The question is which of 15 films with (010) faces has a surface energy of 2.67 J/m², within 0.08 J/m². We calculate the surface energy one candidate at a time, with PET-OMat-S in UPET 0.3.1.

The table below gives the mean nearest-neighbour distance of the candidates, as found in earlier calculations.

| candidate | crystal structure | film | mean nearest-neighbour distance (Å) |
|---|---|---|---|
| FeCo2Pt3(010) | C2/m | 7.6 Å | 2.58 |
| Sn2Pb3S5(010) | C2/m | 6.3 Å | 2.68 |
| Al2NiAg(010) | C2/m | 7.1 Å | 2.53 |
| MgZnO2(010) | Cmmm | 3.9 Å | 1.93 |
| Mg2SnO4(010) | Pbam | 9.8 Å | 1.99 |
| AlWMo2N4(010) | Cm | 4.6 Å | 1.92 |
| AlCuAg2(010) | Cm | 8.9 Å | 2.57 |
| CaGaPt(010) | Pnma | 4.4 Å | 2.61 |
| MnFe2(010) | Cmmm | 8.0 Å | 2.41 |
| LaPt2SiGe(010) | Pmm2 | 15.1 Å | 2.61 |
| AlCo2Ir(010) | Immm | 6.1 Å | 2.46 |
| Ta3CN2(010) | Amm2 | 4.6 Å | 2.01 |
| Fe3CoNiPd(010) | Amm2 | 7.1 Å | 2.46 |
| TiTaSi4(010) | Amm2 | 7.1 Å | 2.49 |
| FeSb2(010) | Pnnm | 9.8 Å | 2.56 |

For films with (010) faces, earlier results suggest that where the mean nearest-neighbour distance is larger, the surface energy is mostly lower. That points us toward the next candidate. We start with Al2NiAg(010), which gives 1.23 J/m². Since the value is too low, we pick a candidate with a smaller mean nearest-neighbour distance. That is Ta3CN2(010), at 2.01 Å, which yields 2.73 J/m². The search is complete after two runs, since this crystal meets the requirement.